# Target density in crystals of three elements

This search looks for a density of 4.065 g/cm³, within 0.100 g/cm³, among 14 crystals of three elements. Each candidate is calculated in turn, using PBE in VASP. For all candidates, the mean atomic mass is known in advance:

| candidate | mean atomic mass (u) |
|---|---|
| La3Y2F (P4/mmm) | 102.26 |
| Al2GaP3 (Cmmm) | 36.10 |
| Tl3ICl2 (P6/mmm) | 135.16 |
| Sr3AlN3 (P6_3/m) | 47.41 |
| BeSeO4 (P6_3mc) | 25.33 |
| BaSr2O2 (P-3m1) | 68.91 |
| Al4B3Sb (P-62m) | 32.76 |
| CaScB2 (P4/mmm) | 26.66 |
| In2AsN (P-4m2) | 79.64 |
| KHfAs (P-6m2) | 97.50 |
| Rb2ZrH4 (P-4m2) | 38.03 |
| Cd3Hg2S5 (I-4m2) | 89.87 |
| MgSnO2 (Pm) | 43.75 |
| LuCd3O2 (P6/mmm) | 90.70 |

Among crystals of three elements, a higher mean atomic mass mostly goes with a higher density. Earlier results show this, and the search uses it.

Candidate 1 is LuCd3O2, with a result of 8.433 g/cm³. This is too high. So a crystal with a lower mean atomic mass is next: BeSeO4, with 25.33 u. It gives 2.367 g/cm³. A straight line through the last two results points to a mean atomic mass of about 43.63 u. So MgSnO2, with 43.75 u, is next. This gives 4.063 g/cm³. This crystal meets the target of 4.065 g/cm³. The search ends here.